Here is the search for a band gap of 1.9 eV, within 0.1 eV, among 16 crystals of three elements. Each candidate was calculated in turn with MS2 in GPAW 26.7.0. Here are the known values of the mean atomic mass for all the candidates.

| candidate | structure | mean atomic mass (u) |
|---|---|---|
| InCuSe2 | P-4m2 | 84.1 |
| MgHgS2 | P-4m2 | 72.3 |
| NbRhSn | half-Heusler | 104.8 |
| SrTiO3 | cubic perovskite | 36.7 |
| Li4SO | P4/mmm | 12.6 |
| Ga2AsP | P3m1 | 61.3 |
| AlInP2 | P-4m2 | 50.9 |
| TaCu2Ru | P4/mmm | 102.3 |
| LiBC | P6_3/mmc | 9.9 |
| BaAuAs | P-6m2 | 136.4 |
| Pb3Te2Se | P-3m1 | 159.3 |
| Ga3As2P | P3m1 | 65.0 |
| Sn3Te2Se | P-3m1 | 115.1 |
| BAsO4 | I-4 | 25.0 |
| ScPd2Sn | Heusler | 94.1 |
| NaLi2As | Heusler | 27.9 |

Among crystals of three elements, a higher mean atomic mass has mostly gone with a smaller band gap in earlier results. That steered which candidate I picked next. Starting with MgHgS2, I got a band gap of 1.5 eV. With the result too low, Ga2AsP came next because of its lower mean atomic mass (61.3 u). It gave 1.3 eV. Contrary to the rule of thumb, Ga2AsP ended up further from the target, so other things besides the mean atomic mass matter too. Since the result was too low, I moved to a crystal with a lower mean atomic mass, SrTiO3 (36.7 u), and got 2.3 eV. Going by a straight line through the last two results, a mean atomic mass of about 46.5 u should hit the target. That made AlInP2, with 50.9 u, the next choice, and it gave 1.9 eV. That puts it within the tolerance, so I stopped the search with this crystal.